Searching crystals of space group Pa-3 for a target elastic constant C11

We calculate the elastic constant C11 of 13 crystals of space group Pa-3 with PET-OMAD-S in UPET, one candidate at a time, until one comes within 10 GPa of 121 GPa.

For reference, the candidates and their mean nearest-neighbour distances from earlier calculations are:

```
candidate  mean nearest-neighbour distance (Å)
FeS2                                      2.20
PtP2                                      2.25
PdAs2                                     2.46
FeSe2                                     2.36
SnO2                                      2.09
RhSe2                                     2.48
AuSb2                                     2.77
OsTe2                                     2.65
GeO2                                      1.92
CoSe2                                     2.37
CuS2                                      2.16
CdSe2                                     2.52
SiO2                                      1.82
```

The search draws on a trend seen in earlier results for crystals of space group Pa-3: a larger mean nearest-neighbour distance mostly comes with a lower elastic constant C11.

First up is SiO2. The calculation gives an elastic constant C11 of 646 GPa. We need to come down, so we try OsTe2, whose mean nearest-neighbour distance of 2.65 Å is larger. The calculation gives 261 GPa. The result is above the target. Next is AuSb2, whose mean nearest-neighbour distance is larger at 2.77 Å, and it comes out at 121 GPa. The result lies within the tolerance, which makes this crystal the answer.